Which of 12 films with (010) faces has an ionisation energy of 5.71 eV, to within 0.10 eV? To answer this, the ionisation energy is calculated for individual candidates in turn, using PBEsol in GPAW.

Values of the mean nearest-neighbour distance from earlier calculations are available for all candidates and are tabulated below.

| candidate | crystal structure | film | mean nearest-neighbour distance (Å) |
|---|---|---|---|
| Zn2BeSeS2(010) | Imm2 | 5.6 Å | 2.18 |
| YTaO4(010) | P2/c | 16.3 Å | 1.96 |
| CuAsS(010) | Pnma | 5.6 Å | 2.20 |
| Ge2PNO(010) | Cc | 9.3 Å | 1.90 |
| CsInTe3(010) | P2_1/c | 6.6 Å | 2.97 |
| HfTiO4(010) | P2_12_12 | 7.6 Å | 1.91 |
| Zn5Te4Se(010) | Cm | 4.2 Å | 2.48 |
| ZnCdSnO4(010) | – | 10 Å, Zn at the surface | 2.04 |
| AlInP2(010) | Cm | 8.0 Å | 2.39 |
| CsGaSe3(010) | P2_1/c | 12.8 Å | 2.63 |
| CuBiS2(010) | Pnma | 9.7 Å | 2.32 |
| Y4InN5(010) | Immm | 9.7 Å | 2.33 |

Previous results for films with (010) faces suggest that a larger mean nearest-neighbour distance is mostly accompanied by a lower ionisation energy. The next candidate is chosen on this basis. The first candidate is CsGaSe3(010), whose ionisation energy comes out as 4.34 eV. Since the result falls short of the target, the next candidate should have a smaller mean nearest-neighbour distance. This is CuAsS(010) (2.20 Å), which gives 4.95 eV. To raise the result, the next crystal has a smaller mean nearest-neighbour distance: YTaO4(010), at 1.96 Å. Its calculation gives 7.63 eV. Drawing a straight line through the two most recent results gives a mean nearest-neighbour distance of roughly 2.13 Å. Among those left, Zn2BeSeS2(010) (2.18 Å) is nearest and yields 5.69 eV. This is the crystal that was sought, and the search ends.